# Finding a target band gap among crystals that contain aluminium

Which of 10 crystals that contain aluminium has a band gap of 6.14 eV, within 0.10 eV? The band gap was calculated with PBE in SIESTA, one candidate at a time. The crystal structures were relaxed beforehand with PBEsol, a different method from the one used for the values here.

The candidates are listed below together with their mean atomic mass, which was already available.

| candidate | structure | mean atomic mass (u) |
|---|---|---|
| AlCuW2O8 | C2/c | 48.85 |
| HfAl2PbO6 | I-42m | 53.56 |
| SrTiAl2O6 | P4/mmm | 28.54 |
| ScAl4GaN6 | Cm | 25.55 |
| AlGaAu | half-Heusler | 97.89 |
| La2YAlO6 | P3m1 | 48.97 |
| Al2O3 | R-3c | 20.39 |
| Ti3Nb2Al3 | P6_3/mcm | 51.29 |
| Ti2AlCo2Ir | Amm2 | 72.13 |
| AlGa3Sb2N2 | Cmm2 | 63.46 |

Among crystals that contain aluminium, a higher mean atomic mass has mostly gone with a smaller band gap in earlier results, and the search uses this.

Starting with HfAl2PbO6, the calculated band gap is 2.45 eV. The value falls short, which points to a crystal with a lower mean atomic mass. Next is Al2O3 (20.39 u), giving 6.08 eV. This crystal meets the target of 6.14 eV and is the one we wanted. The search took two runs.